## Adjusting the biaxial strain in the (111) plane to obtain a chosen band gap for BaSnO3 (cubic perovskite)

In this section I look for the biaxial strain in the (111) plane that brings the band gap of BaSnO3 (cubic perovskite) to 3.399 eV, within 0.020 eV, with calculations done in GPAW at the GLLB-SC level. These calculations start from crystal structures which had been relaxed with HSE06 beforehand. Only the settings -3, -2, -1 and 0 % were available for the runs.

Starting at 0 %, the calculation returns 3.064 eV. A value below the target was obtained in the first run, which used a setting at one end of the range. The search is therefore continued on the one remaining side, with -1 %. The result is 3.253 eV. From a linear estimate based on the last two runs, the target should be reached at about -1.8 %. Running at the nearest available setting, -2 %, gives 3.412 eV. This meets the target: at -2 % the result is 3.412 eV, after three runs in total.